# Screening of crystals of three elements for a target mean nearest-neighbour distance

Among 12 crystals of three elements, one with a mean nearest-neighbour distance of 2.851 Å, within 0.030 Å, is sought. The mean nearest-neighbour distance is calculated for one candidate at a time at the LDA level with CP2K.

The table below lists the previously known mean atomic mass of each candidate.

| candidate | mean atomic mass (u) |
|---|---|
| LaNi2Si (R-3m) | 71 |
| Zr3Se2S4 (C2/m) | 62 |
| Si7SnC8 (Pm) | 26 |
| NaInBr4 (P3m1) | 76 |
| TiV4Si3 (I4/mcm) | 42 |
| Mg3ZnSe4 (R-3m) | 57 |
| ScInN2 (Pmn2_1) | 47 |
| Sc2BN3 (P-3m1) | 24 |
| Mg2CdH6 (Fm-3m) | 19 |
| InBO3 (R-3c) | 35 |
| V2CO (R-3m) | 32 |
| CaZnO2 (Cmmm) | 34 |

Candidates are selected on the basis that, for crystals of three elements, earlier results mostly link a higher mean atomic mass with a larger mean nearest-neighbour distance.

The first candidate, Mg2CdH6, yields a mean nearest-neighbour distance of 2.051 Å. As the result is too low, Mg3ZnSe4 is calculated next, its mean atomic mass of 57 u being higher. It yields 2.683 Å. Linear estimation based on the last two results indicates a mean atomic mass of roughly 67 u. The candidate nearest to this, LaNi2Si at 71 u, results in 2.467 Å. The value obtained for LaNi2Si does not follow the expected trend, suggesting that factors other than mean atomic mass play a role. Further candidates are calculated. A higher mean atomic mass is sought next because the value is too low, and NaInBr4, with a mean atomic mass of 76 u, gives 2.833 Å. This result is within the tolerance, so this crystal was identified as the one sought.